We have been determining, by calculation with r2SCAN+D3(BJ) in the unnamed code, which pressure gives H4SeC7 (Pbca) a lattice parameter b of 8.5636 Å to within 0.0300 Å. The set of settings we were able to run comprises 0, 1, 2 and 4 GPa and nothing else.

Our starting point was 4 GPa, where the calculation gave 8.3613 Å. The value obtained so far was too low, and since pressure usually shortens the lattice parameters, the search moved to 1 GPa, which gave 8.7298 Å. The last two runs, joined by a straight line, point to about 2.4 GPa. At 2 GPa, the nearest setting we could use, the calculation gave 8.5687 Å. Since this is within the tolerance, the search was complete.